**Selecting from crystals that contain nitrogen by minimum direct gap**

Here we search 10 crystals that contain nitrogen for a minimum direct gap of 1.73 eV within 0.10 eV. We run HSE06@PBE calculations in GPAW 26.7.0, one candidate after the other. The crystal structures were relaxed beforehand with a different method, PBEsol. The table below lists the mean atomic mass of each candidate, which is already known.

| candidate | mean atomic mass (u) |
|---|---|
| YAl2InN4 (Pmmm) | 39.2 |
| Ag4BN2Cl (P4/mmm) | 63.2 |
| Y2AsN (P3m1) | 66.7 |
| Zr3N4 (Fd-3m) | 47.1 |
| YAlN2 (C2/m) | 36.0 |
| RbInH8N4 (P4/n) | 18.9 |
| Ga3AlN4 (Amm2) | 36.5 |
| MgGa2GeN4 (Pmm2) | 36.6 |
| KSeCN (Pbcm) | 36.0 |
| MgZnSi2N4 (P2_1) | 25.2 |

We can use what is known about crystals that contain nitrogen. In earlier results, those with a higher mean atomic mass mostly had a smaller minimum direct gap, and we choose the next candidate accordingly. Our first calculation is for YAlN2, with a result of 3.09 eV. Too high. We therefore choose Zr3N4, with a higher mean atomic mass of 47.1 u, and obtain 1.95 eV. Since we are above the target, we move to a higher mean atomic mass. The candidate is Ag4BN2Cl (63.2 u), and it gives 1.16 eV. After three runs, the search ends without a match. The results so far, together with the rule that guided the search, place the wanted crystal at a mean atomic mass between 47.1 u and 63.2 u, but none of the untried candidates falls in that range. The closest result was that of Zr3N4, at 1.95 eV.